Which share of Si replaced by Ge gives SiC (zinc blende) the desired transverse speed of sound

For SiC (zinc blende), we search for the share of Si replaced by Ge that gives a transverse speed of sound of 5.307 km/s within 0.080 km/s. The runs use PBEsol in VASP. Calculations are available only at 0, 25, 50, 75 and 100 %.

We start at 25 %. This gives 6.666 km/s.

The value lies above the target. A second run, at 50 %, gives 5.991 km/s and shows the direction.

Drawing a straight line through the last two results points to about 75 %. At the nearest setting, 75 %, the result is 5.478 km/s.

The change was in the right direction but too small. We go further, to 100 %, and obtain 5.080 km/s.

Between the neighbouring settings 75 % and 100 %, the result passes through the target of 5.307 km/s. Neither setting is within the tolerance. The nearest result is 5.478 km/s at 75 %. By linear interpolation, the target would be reached at about 86 %.

Below, the runs appear in the order in which they were carried out.

| share replaced (%) | transverse speed of sound (km/s) |
|---|---|
| 25 | 6.666 |
| 50 | 5.991 |
| 75 | 5.478 |
| 100 | 5.080 |